## Search among crystals of space group C222 for a crystal with a given shear modulus

To find a shear modulus of 20.82 GPa within 4.00 GPa among 12 crystals of space group C222, candidates are calculated one at a time with PET-OMat-S in UPET.

From earlier calculations, the candidates have the following volumes per atom.

```
candidate,volume per atom (Å³)
Hf3VSi8,15.4
Si11Sn,16.5
Hf2CoNi3Si4,13.5
TiTaSi3Ge,14.9
NiCu2Ir2Ru3,13.2
In2SbP,24.7
NiCuSn8,24.1
CuAuSn8,25.6
Al6AsP5,21.3
HfNb2O6,24.5
ZrTaW2Si8,14.6
ZrTaV2Si8,14.3
```

For crystals of space group C222, earlier results indicate that the shear modulus is mostly lower where the volume per atom is larger. This guides the choice.

The first candidate, Si11Sn, gives 29.31 GPa. Being too high, the result calls for a larger volume per atom. Al6AsP5, with 21.3 Å³, gives 45.76 GPa. Against the rule of thumb, Al6AsP5 moved the result away from the target. The volume per atom is evidently not the only factor, and the search goes on. Since the result is too high, we turn to a larger volume per atom and take NiCuSn8 (24.1 Å³). It gives 17.47 GPa. The search therefore ends here, with this crystal as the one sought.